### Setting the volume per atom of Sc2AlP3 (P-6m2) through the pressure

The task was to find, by calculation with PBEsol in GPAW 26.7.0, the pressure at which Sc2AlP3 (P-6m2) has a volume per atom of 17.8 Å³ within 0.1 Å³. Keep in mind that we can run it at 0, 2.5, 5 and 10 GPa, and at no other setting.

At 2.5 GPa, the first calculation gave 17.4 Å³.

Up to now the value is too low. It is known that pressure lowers the volume per atom. Following that, the search moves on to 0 GPa, where the result is 17.8 Å³.

This result is close enough to 17.8 Å³, so no further runs are needed. The search took two runs in total.